# Looking through crystals of three elements for a given band gap

Here we search among 12 crystals of three elements for one with a band gap of 2.19 eV, within 0.20 eV. Each candidate is calculated in turn with HSE06@PBE in GPAW. All structures used here had first been relaxed with PBE. Each candidate comes with a known mean atomic mass, as listed below.

```
candidate	mean atomic mass (u)
KClO3 (Pnma)	25
KH3F4 (R-3c)	15
Rb4SeS4 (P-43m)	61
ZrSi3O8 (Fmm2)	25
Zn3CdF8 (Pm-3m)	38
Ca3ZnO4 (Pm-3m)	31
Mg3Zn5Te8 (Pm)	89
WMoO6 (Cmmm)	47
Zn2HgTe3 (Imm2)	119
RbAgO (I4/mmm)	70
MgZn2Se3 (Pmm2)	65
ZnSnO2 (R3m)	54
```

Within crystals of three elements, earlier results show the mean atomic masses and band gaps mostly moving in opposite directions, with a higher mean atomic mass usually meaning a smaller band gap. This is what guides our choice.

Our first choice is KH3F4. Its band gap is 9.57 eV. Too high, so we move to a higher mean atomic mass and try Mg3Zn5Te8 (89 u). Its result is 2.20 eV. Its value matches the target of 2.19 eV within the tolerance, so this is the crystal the search was meant to find.